This memo sets out a search for the biaxial strain in the (100) plane giving B3P2N (Imm2) a minimum direct gap of 0.74 eV within 0.01 eV, using PBEsol calculations in VASP 6.6.1. Only the settings 0, +1, +2 and +3 % are available for calculation.

At 0 % the result is 0.89 eV. Because the first setting was at the edge of the range and its value was too high, the remaining settings all lie in one direction. +2 % follows and returns 0.74 eV. That lies within tolerance, and no further runs are needed.